**Finding the pressure that gives Nb (bcc) a chosen mean nearest-neighbour distance**

For Nb (bcc), the mean nearest-neighbour distance depends on the pressure. The search seeks a mean nearest-neighbour distance of 2.7843 Å, within 0.0060 Å. The calculations use SIESTA with PBEsol. The possible settings are 0, 4, 8 and 16 GPa. Values between them were not calculated.

A first calculation at 0 GPa yields 2.8373 Å. The last result was too high. In general, pressure usually brings the atoms closer together. This led to 8 GPa as the next setting, with a result of 2.8002 Å. The last run came closer without reaching the target. The search continues to 16 GPa. This yields 2.7686 Å. The search ended without a suitable setting. The settings 8 GPa and 16 GPa are neighbours, and the target lies between their results. Neither result is within the tolerance. The closest is 16 GPa, with 2.7686 Å. Linear interpolation places the target of 2.7843 Å at about 12.0 GPa.